## Screening crystals of space group P4/mmm by band gap

Looking among 8 crystals of space group P4/mmm for a band gap of 2.13 eV within 0.10 eV. Band gap is calculated for one candidate at a time, with RPBE in PySCF 2.15.1. Structures were relaxed beforehand with PBE.

Candidates and their known mean atomic mass:

```
candidate  mean atomic mass (u)
Ba2ZrTiO6                  51.0
LaYAl2O6                   37.8
SnPbSeS                   109.2
CdPbSeS                   107.7
CsRbCl2                    72.3
LuYAl2O6                   41.4
NiPd                       82.6
CaCdSn2                    97.5
```

For crystals of space group P4/mmm, earlier results link a higher mean atomic mass mostly to a smaller band gap, which guides the next choice. Start with CdPbSeS. Its band gap is 0.00 eV. The value lies below the target, and a candidate with a lower mean atomic mass is taken: NiPd (82.6 u), which gives 0.00 eV. That is too low, so the next candidate has a lower mean atomic mass: Ba2ZrTiO6, with 51.0 u. It gives 2.18 eV. This crystal meets the target of 2.13 eV within tolerance. Search ends.